This section determines the share of Te replaced by Se for which the volume per atom of Te (P3_121) is 24.3 Å³ within 0.4 Å³. All runs use LDA in the unnamed plane-wave code. Runs are available at 0, 33.3, 66.7, 83.3 and 100 % and at no intermediate or further settings.

The run at 33.3 % is the first and gives 28.2 Å³. This is too high. Since one run does not show which direction to go, a second run is made at 83.3 %. It gives 24.4 Å³. Since this is close enough to 24.3 Å³, the search is complete.